# Control of the minimum direct gap of ZnSnO3 (C2/m) by the pressure

The aim is to find the pressure that brings the minimum direct gap of ZnSnO3 (C2/m) to 0.72 eV within 0.01 eV. We calculate this with PBE in GPAW 26.7.0. We compute this quantity only at 0, 1.5, 3 and 6 GPa.

The search begins at 3 GPa, which yields 0.82 eV.

This lies above the target, and one point cannot show how the value changes, so a second run follows at 1.5 GPa. It gives 0.78 eV.

A straight line through the last two runs reaches the target at about −0.8 GPa. The nearest available setting, 0 GPa, gives 0.73 eV.

This result lies within the tolerance, and the search ends.

We summarize all of these runs below, in the order in which they were made.

| pressure (GPa) | minimum direct gap (eV) |
|---|---|
| 3 | 0.82 |
| 1.5 | 0.78 |
| 0 | 0.73 |